For BP (zinc blende), the question is which biaxial strain in the (110) plane gives an in-plane stress of 3.979 GPa, with a tolerance of 0.800 GPa. The runs use MACE-MPA-0 in MACE 0.3.16. Calculations are available only at -2.4, -1.2, +1.2 and +2.4 %.

The first run, at +2.4 %, gives 7.822 GPa. So far the value is too high. It is known that more stretching needs more tensile stress, and this points to −1.2 % as the next setting. The calculation there gives −4.382 GPa. The last two runs, joined by a straight line, point to about +1.3 %. The nearest setting on offer is +1.2 %. It gives 4.064 GPa. That is close enough to the target of 3.979 GPa, and the search stops here.